To identify which of 12 bismuth-doped crystals had a substitution energy of 7.426 eV within 0.300 eV, the candidates were calculated individually with r2SCAN in the unnamed code. Earlier calculations had already provided the change in volume per atom for each candidate, as shown below.

| candidate | crystal structure | defect | change in volume (%) |
|---|---|---|---|
| TiZnO3 | R3c | Bi-doped, cell of 40 atoms | 3.340 |
| Al3In4Sb7 | Cm | Bi-doped, cell of 42 atoms | 0.396 |
| Al | hcp | Bi-doped, cell of 48 atoms | 2.796 |
| NbN | NiAs type | Bi-doped, cell of 36 atoms | 2.551 |
| Y4Te4SeS | Imm2 | Bi-doped, cell of 30 atoms | 0.470 |
| TiO2 | I4_1/amd | Bi-doped, cell of 30 atoms | 4.825 |
| SiGe4 | I-4m2 | Bi-doped, cell of 30 atoms | 3.161 |
| Cu2ZnSnS4 | I-42m | Bi-doped, cell of 32 atoms | 2.728 |
| Nb2CN | R-3m | Bi-doped, cell of 28 atoms | 3.447 |
| BeTe | wurtzite | Bi-doped, cell of 36 atoms | 0.227 |
| CaF2 | fluorite | Bi-doped, cell of 24 atoms | 4.263 |
| Cd2TeSe | P3m1 | Bi-doped, cell of 32 atoms | 1.740 |

For bismuth-doped crystals, previous results indicated that the change in volume per atom and the substitution energy mostly rose together, those with a larger change in volume per atom having a higher substitution energy. This informed the selection. The first calculation, for Bi-doped Al3In4Sb7, yielded 0.429 eV. Being too low, the result led to the choice of Bi-doped TiZnO3, a crystal with a larger change in volume per atom of 3.340 %, which yielded 7.862 eV. A straight line through the last two results put the target at a change in volume per atom of about 3.167 %. Of the candidates left, Bi-doped SiGe4 came nearest, at 3.161 %, and it gave 1.460 eV. The search ended without a match. The results so far, together with the rule that guided the search, placed the change in volume per atom of the wanted crystal between 3.161 % and 3.340 %, but none of the untried candidates had a change in volume per atom in that range. The closest result was that of Bi-doped TiZnO3, at 7.862 eV.